The search looks among 11 crystals that contain zinc for one with an isotopically pure lattice thermal conductivity at 300 K of 8.32 W/(m K), within 0.80 W/(m K). Each candidate is calculated in turn with PET-OMat-S in UPET 0.3.1.

The mean atomic mass is already available for each candidate. It is shown in the table.

```
candidate   structure  mean atomic mass (u)
Ca2ZnN2        I4/mmm                    35
NaZnP          P4/nmm                    40
Mg2ZnCdO4        P3m1                    36
MgZnTe2          P3m1                    86
ZnCdSe2         P-4m2                    84
SrZn2As2        P-3m1                    74
ZnCd5Te6         P3m1                   116
ZnCd5S6          P3m1                    68
ZnGeN2          I-42d                    42
ZnCu2PbSe4        I-4                    89
ZnBeS2         P6_3mc                    35
```

For crystals that contain zinc, earlier results link a higher mean atomic mass with a lower isotopically pure lattice thermal conductivity at 300 K in most cases. The choice of the next candidate followed this rule.

1. The search starts with Ca2ZnN2. The result is 9.67 W/(m K).
2. The value is too high. The search moves to a higher mean atomic mass. Mg2ZnCdO4, with 36 u, gives 21.11 W/(m K).
3. The result for Mg2ZnCdO4 goes against the rule of thumb. It lies further from the target. Factors other than the mean atomic mass matter as well. The search goes on. Since the value is too high, the search moves to ZnCd5S6, whose mean atomic mass is higher at 68 u. Its result is 8.22 W/(m K).

The crystal meets the condition. The search took three runs.